### SnS (Cmcm): biaxial strain in the (100) plane required for a specified volume per atom

Calculations with PBEsol in GPAW are used to find the biaxial strain in the (100) plane at which SnS (Cmcm) has a volume per atom of 22.79 Å³, within 0.02 Å³. Only the settings -1.5, -1, -0.5 and 0 % are supported for runs.

At 0 %, the first run yields 22.94 Å³. -0.5 % is chosen next because the value is too high and stretching a crystal usually gives it more volume. The calculation returns 22.79 Å³. This value is close enough to the target, and the search stops here.